Locating a prescribed maximum zone-centre phonon frequency without LO shift among crystals of space group Pmm2

The aim of this search is to find which of 10 crystals of space group Pmm2 has a maximum zone-centre phonon frequency without LO shift of 292.60 cm⁻¹, within 20.00 cm⁻¹. The maximum zone-centre phonon frequency without LO shift is calculated for one candidate at a time with PBEsol in VASP 6.6.1.

The table below records the bulk modulus of the candidates, taken from earlier calculations.

```
candidate,bulk modulus (GPa)
Hg4SeS3,58
Al5InAs6,70
Cd3HgTe3S,45
MgZnTeSe,48
Nb2AsP,191
SrTi2PbO6,128
Si3SnC4,196
HfTi2TaN4,303
Ag2AuPd,153
BeCdSeS,70
```

For crystals of space group Pmm2, a higher bulk modulus has mostly been accompanied by a higher maximum zone-centre phonon frequency without LO shift in earlier results. This relation is used to direct the search. The first candidate is Al5InAs6, whose maximum zone-centre phonon frequency without LO shift comes out as 374.92 cm⁻¹. The result lies above the target. Accordingly, Cd3HgTe3S was selected, whose bulk modulus of 45 GPa is lower. Its calculation yielded 260.85 cm⁻¹. The last two results, taken on a straight line, point to a bulk modulus of approximately 52 GPa. This is best matched among the remaining crystals by MgZnTeSe, with 48 GPa. The result was 283.59 cm⁻¹. As this agrees with the target of 292.60 cm⁻¹, the crystal in question is the one sought, found after three runs.